**Target change in volume per atom: a search over zirconium-doped crystals that contain nitrogen**

Which of 12 zirconium-doped crystals that contain nitrogen has a change in volume per atom of 1.9 %, within 0.1 %? We compute the change in volume per atom one candidate at a time with PET-MAD-S 1.6 in UPET. Below are the distances to the site's neighbours of the candidates, as found in earlier calculations.

```
candidate,crystal structure,defect,mean distance to neighbours (Å)
Sc5AlN6,P2/m,"Zr-doped, cell of 24 atoms",2.24
HfMoN2,P-6m2,"Zr-doped, cell of 36 atoms",2.31
Ti2CN,P4/mmm,"Zr-doped, cell of 32 atoms",2.22
Hf2TaNbN4,P3m1,"Zr-doped, cell of 32 atoms",2.26
Y2Sc3N5,C2/m,"Zr-doped, cell of 30 atoms",2.27
Sc3GaInN5,Cm,"Zr-doped, cell of 30 atoms",2.22
Hf3NbN4,Pm-3m,"Zr-doped, cell of 32 atoms",2.29
Sc2AlIn3N6,P3m1,"Zr-doped, cell of 36 atoms",2.22
YInN2,P4/mmm,"Zr-doped, cell of 32 atoms",2.28
TiN,rock salt,"Zr-doped, cell of 32 atoms",2.19
WN,WC type,"Zr-doped, cell of 36 atoms",2.27
Ti3CN2,P-3m1,"Zr-doped, cell of 24 atoms",2.19
```

Earlier results for zirconium-doped crystals that contain nitrogen show that those with a larger distance to the site's neighbours mostly have a smaller change in volume per atom, which guides the choice.

First up is Zr-doped Sc3GaInN5: 1.0 %. Too low. Next is Zr-doped TiN, with the smaller distance to the site's neighbours of 2.19 Å, giving 1.9 %. This lies close enough to the target of 1.9 %, which makes this crystal the answer.